# Tuning the effective electron mass of ZrNCl (R-3m) by biaxial strain in the (0001) plane

Calculations with r2SCAN+D3(BJ) in VASP 6.6.1 were used to locate the biaxial strain in the (0001) plane at which the effective electron mass of ZrNCl (R-3m) came to 0.738 mₑ, within 0.005 mₑ. Only the settings -4.5, -3, -1.5 and 0 % were available for the calculations.

The search began at -4.5 %, which gave 0.700 mₑ. With the first result too low at an end of the available range, all remaining candidates lay on a single side. -1.5 % was tried next and gave 0.771 mₑ. A straight line through the last two runs reached the target at about -2.9 %. The nearest available setting, -3 %, gave 0.735 mₑ. This value fell within the tolerance, so the search was concluded after three runs.